# Finding the biaxial strain in the (0001) plane that gives Cd2PI (R3m) the wanted mean nearest-neighbour distance

At which biaxial strain in the (0001) plane does the mean nearest-neighbour distance of Cd2PI (R3m) come to 2.5635 Å, within 0.0006 Å? Calculations with LDA in CP2K answer this. For this exercise, the available settings are limited to -1.5, -1, -0.5 and 0 %.

A first calculation at 0 % yields 2.5760 Å.

So far the result is too high, and it is known that stretching a crystal usually moves its atoms apart. The search therefore continues with −1 % and obtains 2.5675 Å.

The last two runs, joined by a straight line, point to about −1.47 %. At −1.5 %, the nearest setting available, the result is 2.5633 Å.

With this, the result is within the tolerance and we stop after three runs.